The question was at which strain along [0001] under uniaxial stress the mean nearest-neighbour distance of Al4In3As4P3 (R3m) comes to 2.454 Å, within 0.001 Å. I answered it by calculations with r2SCAN in the unnamed plane-wave code. Only the settings -1.6, -0.8, 0, +0.8 and +1.6 % can be run, and no values in between.

I began at 0 %, which gave 2.460 Å.
With the result too high, I relied on the fact that stretching a crystal usually moves its atoms apart. That points towards −1.6 %, which gave 2.447 Å.
Drawing a straight line through the last two results, one arrives at about −0.74 %. The closest setting available is −0.8 %, and it gave 2.454 Å.
With this result the target is met within the tolerance, after three runs.